Searching crystals of space group P-4m2 that contain arsenic for a given elastic constant C11

Among 13 crystals of space group P-4m2 that contain arsenic, I looked for one with an elastic constant C11 of 88.5 GPa, give or take 1.0 GPa. Each candidate was calculated separately with MACE-MPA-0 in MACE.

The table below lists the formation energy of each candidate, as known from earlier calculations.

```
candidate	formation energy (eV/atom)
LiTlSnAs2	-0.1698
Al2BiAs	-0.1310
Al2Ga2Sb3As	-0.1980
AlInAs2	-0.3467
Al2SbAs	-0.2927
Al4Bi2SbAs	-0.0791
GaInAs2	-0.2782
Mg2CdAs2	-0.3667
Ga3CuAs2Se2	-0.4137
Na2MnCoAs2	-0.3722
Mg2CdAsP	-0.3619
Al2GaIn3As6	-0.3230
In4SbAsP2	-0.1869
```

For crystals of space group P-4m2 that contain arsenic, earlier results suggest that those with a higher formation energy mostly have a lower elastic constant C11. That helps narrow down which candidate to try.

1. I started with AlInAs2, which gives 108.6 GPa.
2. Too high. Moving to a higher formation energy, the next candidate is Al2SbAs (−0.2927 eV/atom), which gives 102.1 GPa.
3. The linear estimate from the last two results is a formation energy of about −0.1797 eV/atom. In4SbAsP2 comes closest among those left, with −0.1869 eV/atom, and gives 89.2 GPa.

This crystal fits 88.5 GPa, which means the search is over after three runs.